Adjustment of pressure to set the density of Zr2CS (P6_3/mmc)

At what pressure does the density of Zr2CS (P6_3/mmc) equal 6.244 g/cm³ to within 0.010 g/cm³? This is determined by PBEsol calculations in VASP 6.6.1. Runs can be performed at 0, 2.5, 5 and 7.5 GPa, and at no other setting.

The first run, at 7.5 GPa, gives 6.493 g/cm³. The current result is too high, and pressure raises the density. The search therefore moves to 5 GPa. Result: 6.415 g/cm³. The linear estimate based on the last two runs is -0.5 GPa. At 0 GPa, the nearest setting available, the result is 6.250 g/cm³. The result lies within the tolerance, so the search ends here.

The following table lists each run described above, in the order performed.

| pressure (GPa) | density (g/cm³) |
|---|---|
| 7.5 | 6.493 |
| 5 | 6.415 |
| 0 | 6.250 |